Finding the strain along [110] under uniaxial stress that gave MgSiP2 (I-42d) a set band gap

Calculations with r2SCAN+D3(BJ) in the unnamed plane-wave code were used to find the strain along [110] under uniaxial stress that brought the band gap of MgSiP2 (I-42d) to 1.513 eV, within 0.009 eV. The crystal structures had been relaxed with r2SCAN before these calculations. Settings available for the runs: -2, -1, 0, +1 and +2 %. Nothing in between could be run.

The first run, at 0 %, gave 1.617 eV. Since the value was too high and one run gave no direction, the next run was placed at +1 %. Result: 1.569 eV. The last two results, joined by a straight line, put the target near +2.2 %. The next run was at +2 %, the closest available, and gave 1.517 eV. The search ended here, since the result was inside the tolerance. Total: three runs.